**Which of the crystals that contain tantalum meets a set mean nearest-neighbour distance**

We search 11 crystals that contain tantalum for one with a mean nearest-neighbour distance of 2.5384 Å, within 0.0300 Å, computing candidates one by one with PBE in GPAW.

The candidates and their known mean atomic masses are as follows.

\begin{tabular}{lr}
\hline
candidate & mean atomic mass (u) \\
\hline
TaFeSb (half-Heusler) & 119.5 \\
TaNbC2 (R-3m) & 74.5 \\
TiTaSi4 (P2\_1/m) & 56.9 \\
LaCeTa2Te2 (P4mm) & 149.4 \\
TiTaSiGe (Cm) & 82.4 \\
TaVRe2 (P2/m) & 151.1 \\
KTaO3 (cubic perovskite) & 53.6 \\
TiTaO4 (P-4m2) & 48.8 \\
TaAg3Te2S2 (Cmm2) & 103.0 \\
TiTaO4 (Pmn2\_1) & 48.8 \\
TaWMoP3 (P3m1) & 92.3 \\
\hline
\end{tabular}

Earlier results for crystals that contain tantalum show that those with a higher mean atomic mass mostly have a larger mean nearest-neighbour distance. This guides the choice of candidates. We start with TiTaO4 (P-4m2), which gives 1.9839 Å. The value lies below the target. Next is TaFeSb, whose mean atomic mass of 119.5 u is higher, and it gives 2.5783 Å. A linear estimate based on the last two results gives a mean atomic mass of about 114.8 u. Of the remaining crystals, TaAg3Te2S2 is closest at 103.0 u, and its result is 2.5174 Å. This crystal is the one sought, so the search ends after three runs.